## Finding a crystal with a wanted elastic constant C11 among crystals of space group R3m

Sought: a crystal among 9 crystals of space group R3m with an elastic constant C11 of 72.13 GPa, to within 6.00 GPa. Calculations use MACE-MPA-0+D3(BJ) in MACE, one candidate after another.

The table lists the mean nearest-neighbour distance for each candidate, taken from earlier calculations.

```
candidate   mean nearest-neighbour distance (Å)
Zn2Ga2CdO6                               1.9955
GaTlTeSe                                 2.6563
Hf2BrN2Cl                                2.3453
NbCu3Te3Se                               2.5022
MnZnPCl                                  2.3635
InSbTe2Se                                2.9251
MgZn4O5                                  1.9863
YSc3AlN5                                 2.2210
ZnBe3Te3S                                2.3000
```

For crystals of space group R3m, earlier results show that the elastic constant C11 is mostly lower when the mean nearest-neighbour distance is larger, so the next candidate is chosen with that in mind. First up is Hf2BrN2Cl, with a result of 172.04 GPa. Too high, so the search moves to a larger mean nearest-neighbour distance. GaTlTeSe, at 2.6563 Å, gives 63.41 GPa. Since the value is too low, NbCu3Te3Se follows, with its smaller mean nearest-neighbour distance of 2.5022 Å. The result is 70.29 GPa. It is therefore the crystal that was sought, and no further candidates need checking.